This search asks which biaxial strain in the (0001) plane gives Al2SbAs (P3m1) a density of 3.94 g/cm³, with a tolerance of 0.01 g/cm³. The answer comes from a series of calculations with PET-OMAD-S in UPET. Only -2, -1, 0, +1 and +2 % are available as settings for the runs, and any answer must be chosen from among them.

Our first calculation, at 0 %, yields 4.02 g/cm³. Since the result so far is too high and since stretching a crystal usually lowers its density, the sensible next step is +2 %. Running it gives 3.90 g/cm³. The last two runs define a straight line that crosses the target at around +1.3 %. At +1 %, the closest setting to that, the result is 3.96 g/cm³. Here the search ends without a match. The settings +1 % and +2 % sit next to each other, and the target 3.94 g/cm³ falls between their results, but both miss it by more than the tolerance allows. The nearest is +1 %, which gives 3.96 g/cm³, and drawing a straight line between the two results suggests the target would be met at about +1.3 %.